We are looking among 8 crystals of four elements for one with a volume per atom of 10.72 Å³, give or take 0.50 Å³. Each candidate is calculated separately with PBEsol in VASP.

We already have the mean atomic mass of each candidate, shown below.

\begin{tabular}{lrr}
\hline
candidate & structure & mean atomic mass (u) \\
\hline
Ni2Cu3Ag4Sn3 & P3m1 & 91.3 \\
Al2CuAuSe4 & I-4 & 78.8 \\
MnCdAg2Cl6 & R3 & 59.6 \\
KLaCo2O6 & P4/mmm & 39.2 \\
Y2ScGaN4 & R-3m & 43.6 \\
TaVAl2O8 & I-4 & 34.5 \\
InNiCuPd & Pmmm & 85.9 \\
SrCaPb2S6 & I-42m & 73.4 \\
\hline
\end{tabular}

The choice follows a trend seen for crystals of four elements. Earlier results show that a higher mean atomic mass mostly comes with a larger volume per atom. The first candidate is TaVAl2O8, and its volume per atom comes out as 9.44 Å³. That is too low, so the next pick has a higher mean atomic mass: KLaCo2O6, at 39.2 u. It gives 10.78 Å³. That matches the target 10.72 Å³ within the tolerance, so this is the crystal we wanted.